### Biaxial strain in the (001) plane as a control on the mean nearest-neighbour distance of BaZrTiSnO6 (P4mm)

This search targets a mean nearest-neighbour distance of 2.0628 Å, within 0.0008 Å, for BaZrTiSnO6 (P4mm). The variable is the biaxial strain in the (001) plane, and PBEsol calculations in VASP 6.6.1 supply each value. Runs are available at -2.25, -1.5, -0.75 and 0 % and at no other settings.

A first run at -2.25 % returns 2.0583 Å.

The value so far is too low. Since stretching a crystal usually moves its atoms apart, the search moves to -1.5 %, which gives 2.0632 Å.

The value now falls within the tolerance, which ends the search after two runs.

Interpolation between the runs puts exactly 2.0628 Å at about -1.561 %.